The aim is to determine the pressure for which AlIn2Sb2As (Imm2) attains a volume per atom of 29.9 Å³, within a tolerance of 0.1 Å³. The calculations are carried out in VASP 6.6.1 with r2SCAN. Calculations are available only at the following settings: 0, 1.5, 3 and 4.5 GPa.

At 0 GPa, the initial calculation yields 30.7 Å³.

So far the result is too high. It is known that pressure lowers the volume per atom. The search therefore moves to 1.5 GPa, which yields 29.9 Å³.

This is close enough to the target of 29.9 Å³ to satisfy the tolerance. The search therefore ends, having required two runs.